Using PBE in GPAW 26.7.0, we search for the biaxial strain in the (001) plane that gives SrFeO2 (P4/mmm) a maximum atomic spin moment of 2.900 μB, within a tolerance of 0.010 μB. Before these calculations, the crystal structures were relaxed with a different method, PBEsol. Only the settings 0, +0.8, +1.6 and +2.4 % can actually be computed here.

Starting at 0 %, we obtain 2.705 μB.

We started at the edge of the range and landed too low. From here the search can only go one way, so we try +0.8 %. This gives 2.772 μB.

A linear estimate from the last two points puts the target near +2.33 %, so we run at +2.4 %, the closest setting, and get 2.897 μB.

That meets the target, so we stop after three runs.